We seek a crystal with a density of 5.40 g/cm³, within 0.10 g/cm³, among 8 crystals that contain zirconium. Each candidate is calculated in turn with r2SCAN, using VASP 6.6.1. The table below lists the candidates together with their mean atomic mass, which is already known.

\begin{tabular}{lrr}
\hline
candidate & structure & mean atomic mass (u) \\
\hline
Ba2ZrTiO6 & Fm-3m & 51 \\
ZrWSiC & R3m & 79 \\
ZrHfO4 & P-4m2 & 56 \\
ZrSnO4 & I-4m2 & 46 \\
ZrAl2 & P6/mmm & 48 \\
ZrHfTi2N4 & C2/m & 53 \\
Zr2SiGeO8 & Imm2 & 34 \\
BaSrZrTiO6 & F-43m & 46 \\
\hline
\end{tabular}

For crystals that contain zirconium, those with a higher mean atomic mass have mostly shown a higher density in earlier results. The choice of the next candidate follows this pattern.

The search starts with ZrHfO4, which gives 8.32 g/cm³.

Too high a value calls for a lower mean atomic mass. The candidate Zr2SiGeO8, with 34 u, is calculated next and gives 5.30 g/cm³.

With this result the sought crystal is found. The search is complete.